The question is which share of Na replaced by K brings the entropy at 298 K of NaMgSb (P4/nmm) to 38.13 J/(K·mol of atoms), within 0.06 J/(K·mol of atoms). Each run uses PBEsol in VASP 6.6.1. Runs can be made at 0, 25, 75 and 100 % and at no other settings.

Starting at 100 % gives 39.36 J/(K·mol of atoms).

The first run used the extreme setting and gave a value that is too high, so only settings on one side remain. The next is 75 %, which gives 39.32 J/(K·mol of atoms).

Going further in the same direction, to 25 %, gives 38.76 J/(K·mol of atoms).

The last step went the right way but not far enough. At 0 %, further on, the result is 38.16 J/(K·mol of atoms).

The result lies within tolerance, and the search is complete after four runs.